Target minimum direct gap for AlGaB3N5 (R3m): a scan over biaxial strain in the (11-20) plane

The aim is to find the biaxial strain in the (11-20) plane at which the minimum direct gap of AlGaB3N5 (R3m) reaches 3.13 eV, within 0.03 eV. Calculations with PBEsol in VASP answer this. Only the settings -1.5, -0.75, 0, +0.75 and +1.5 % were available for the runs.

At −1.5 %, the calculation yields 3.50 eV. Since the first setting lies at one end of the range, a result that is too high leaves only one side open. The search moves to −0.75 %. This run gives 3.41 eV. A linear estimate from the last two points puts the target near +1.58 %. We run at +1.5 %, the closest setting available. The result is 2.95 eV. Fitting a straight line to the last two runs points to about +0.62 %. We take +0.75 % as the nearest option. The result is 3.14 eV. This is close enough to the target value of 3.13 eV. The search therefore ends.